Nb2WC3 (P-3m1): finding the right pressure for a target lattice parameter a

What pressure puts the lattice parameter a of Nb2WC3 (P-3m1) at 3.1483 Å? Within 0.0020 Å is good enough. We try settings one by one with CHGNet 0.3.0 in the chgnet package. The choices are 0, 2.5, 5, 7.5 and 10 GPa. Those are the only settings we can run.

At 0 GPa, the result is 3.1655 Å. That's our starting point.

Right now we are too high. Here is the physics: pressure usually shortens the lattice parameters. That points to 2.5 GPa. The result is 3.1557 Å.

Draw a straight line through the last two runs. It hits the target at about 4.4 GPa. The nearest setting we can use is 5 GPa. There we get 3.1478 Å.

That is within the tolerance. We stop here.